For In4AsN3 (P-43m), the aim is a transverse strain of 0.25 %, within 0.06 %. The question is what strain along [001] under uniaxial stress gets there, and GFN1-xTB calculations in tblite 0.8.0 answer it. Not every setting is open to calculation. Runs can be carried out at -1.5, -0.75, +0.75 and +1.5 % only.

Starting at +0.75 %, the calculation gives -0.29 %. The result so far is too low, and physics points the way: a crystal that is stretched in one direction usually shrinks across it. Moving accordingly to -1.5 % gives 0.58 %. A straight line through the last two runs reaches the target at about -0.65 %. The nearest available setting is -0.75 %, which gives 0.28 %. With that, the target of 0.25 % is met within the tolerance after three runs.